The task here is to find the biaxial strain in the (0001) plane at which the density of In3As2P (P3m1) comes to 5.030 g/cm³, within 0.020 g/cm³. We answer it by calculation with PBE in GPAW 26.7.0. We are restricted to the settings -1.5, 0, +1.5 and +3 %, since these are the only ones for which calculations can be run.

The first run, at 0 %, gives 5.128 g/cm³.

The value so far is too high. Since stretching a crystal usually lowers its density, the next setting lies on the side that corrects this, and it is +1.5 %. It gives 5.023 g/cm³.

That is within the tolerance, and the search stops here.